Calculations (GFN1-xTB, tblite 0.8.0) are used to find at which strain along the line at right angles to a shortest lattice vector under uniaxial stress the band gap of W2SeS3 (single layer) equals 2.208 eV, to within 0.007 eV. Only the settings -1, -0.5, 0, +0.5 and +1 % are available for calculation.

A first run at +0.5 % gives 2.105 eV. Below target. To learn the direction, -0.5 % is tried next: 2.176 eV. The last two runs, joined by a straight line, put the target near -0.95 %. At -1 %, the nearest available setting, 2.211 eV is obtained. This falls within the tolerance, so no further settings were tried.